**Locating the number of layers at which MoTe2 (P6_3/mmc) reached the desired band gap**

Calculations with PBE in PySCF 2.15.1 were made to find at which number of layers the band gap of MoTe2 (P6_3/mmc) would come to 0.78 eV, with a tolerance of 0.02 eV. Relaxation of the crystal structures had been carried out earlier, with rev-vdW-DF2. No settings other than 1, 2, 3 and 4 layers could be used for the runs.

Starting at 3 layers, the calculation gave 0.85 eV.

As the result lay above the target and the direction was not yet known, a second run was made at 4 layers. This gave 0.78 eV.

Since the value was within the tolerance, the search concluded, having required two runs in all.